Take SiO2 (rutile). Which isotropic strain gives it a volume per atom of 8.8 Å³, to within 0.1 Å³? We'll find out by running PBE in the unnamed plane-wave code. We can't pick any setting we like. We can run at 0, +0.6, +1.2, +1.8, +2.4 and +3 %, and only there.

We start at 0 %. That gives 8.1 Å³. Our value is too low. Because a stretched lattice has more volume per atom, the next step is +1.2 %. It gives 8.3 Å³. Right direction, too small a step. Next is +2.4 %. Result: 8.6 Å³. Put a straight line through those two points. The target sits at roughly +3.20 %. We run +3 %, the nearest setting, and get 8.8 Å³. Close enough to 8.8 Å³. We can stop.